## Candidates for a given density from crystals with the Heusler structure that contain silicon

Among 11 crystals with the Heusler structure that contain silicon, which one has a density of 8.014 g/cm³? The tolerance is 0.100 g/cm³. Candidates are calculated one after another with PBEsol in VASP. The following table gives the mean atomic mass of all candidates. These values were available before the search.

| candidate | mean atomic mass (u) |
|---|---|
| V2MnSi | 46 |
| ZnNi2Si | 53 |
| BePt2Si | 107 |
| Ru2SiGe | 76 |
| MgCo2Si | 43 |
| MnRu2Si | 71 |
| Zn2GaSi | 57 |
| MnCo2Si | 50 |
| V2FeSi | 46 |
| VCo2Si | 49 |
| MnAg2Si | 75 |

Earlier results indicate a rule for crystals with the Heusler structure that contain silicon. Those with a higher mean atomic mass mostly show a higher density. The search relies on this rule.

First, MgCo2Si is calculated. The result is 6.304 g/cm³. The result falls short of the target. So we choose Zn2GaSi, whose mean atomic mass is higher at 57 u. Its result is 5.968 g/cm³. Zn2GaSi does not follow the rule of thumb. Its result lies further from the target, so other factors besides mean atomic mass matter. Since the result is below the target, the next candidate was MnAg2Si, with a higher mean atomic mass of 75 u. This gave 8.045 g/cm³. This is the crystal that was looked for. No further candidates need to be checked.